Search for the biaxial strain in the (001) plane that sets the minimum direct gap of MgZnSe2 (P-4m2)

At what biaxial strain in the (001) plane does the minimum direct gap of MgZnSe2 (P-4m2) reach 2.390 eV, within 0.010 eV? Calculations with r2SCAN in VASP are used to answer this. Calculations are available only at 0, +0.75, +1.5 and +2.25 %.

The first run, at 0 %, gives 2.441 eV. Settings on only one side remain after the first run, at an extreme setting, returned a value that is too high. Running +0.75 % next gives 2.384 eV. The target is reached at +0.75 %, where the value is 2.384 eV. In total, two runs were made.